**The biaxial strain in the (010) plane at which Pd5IrSi2Ge (Amm2) reaches a chosen in-plane stress**

At which biaxial strain in the (010) plane does the in-plane stress of Pd5IrSi2Ge (Amm2) reach −2.97 GPa, within 0.40 GPa? To answer this I ran calculations with r2SCAN in VASP. As it stands, we can compute results at -3, -1.5, +1.5 and +3 % and at no other settings.

At +1.5 %, the first calculation gave 2.23 GPa. It is known that more stretching needs more tensile stress. As the value was too high, the next run used −3 %, and the result was −2.86 GPa. As this is within the tolerance, no further runs were needed. The search took two runs in total.